## The lattice parameter a of K5AuAs2 (P6_3/mmc) as a function of share of As replaced by P

Calculations with PET-OMAD-S, run in UPET, were set up to find the share of As replaced by P at which the lattice parameter a of K5AuAs2 (P6_3/mmc) reached 5.609 Å, give or take 0.004 Å. Only a fixed set of settings was available for the simulations: 0, 25, 50, 75 and 100 %.

At 50 %, the starting point, the result was 5.646 Å. Too high, and with only one point the direction was unknown. A second run at 0 % gave 5.691 Å.

A linear estimate from the last two runs put the target near 91 %, so the run was made at 100 %, the closest setting available. It gave 5.607 Å. That settled it. The result lay within the tolerance, and three runs had been enough.

All of these runs are collected in the following table, in the order they were carried out.

| share replaced (%) | a (Å) |
|---|---|
| 50 | 5.646 |
| 0 | 5.691 |
| 100 | 5.607 |